## Finding the biaxial strain in the (0001) plane that gives MgPb2Se3 (P-3m1) a chosen minimum direct gap

The biaxial strain in the (0001) plane is varied until the minimum direct gap of MgPb2Se3 (P-3m1), calculated with LDA in CP2K 2026.2, lies within 0.01 eV of 0.28 eV. The choice is limited to -1.2, 0, +1.2 and +2.4 %, since runs are possible only there.

The first run, at +1.2 %, gives 0.31 eV.

Too high, but a single run gives no direction. A second run at 0 % gives 0.36 eV.

By a straight line through the last two points the target lies at about +1.9 %. The run at +2.4 %, nearest to it, gives 0.27 eV.

The search therefore ends, since the result is within the tolerance.

The complete set of runs, in chronological order, is given in the table.

```
strain (%)  minimum direct gap (eV)
1.2                            0.31
0                              0.36
2.4                            0.27
```